For LiNbO2 (P3m1), we look for the pressure that gives a volume per atom of 9.58 Å³ within 0.02 Å³. Each run is a calculation with PBE+D3(BJ) in VASP. Runs are available at 0, 2, 4 and 6 GPa and at no other settings.

The run at 0 GPa serves as a starting point and gives 9.73 Å³. Because the current value is too high and pressure lowers the volume per atom, the setting is moved accordingly. The run at 4 GPa gives 9.44 Å³. From the last two runs, a linear estimate gives about 2.1 GPa. The next run is made at 2 GPa, the setting closest to it, with the result 9.57 Å³. The search ends here after three runs: 2 GPa gives 9.57 Å³, which meets the target.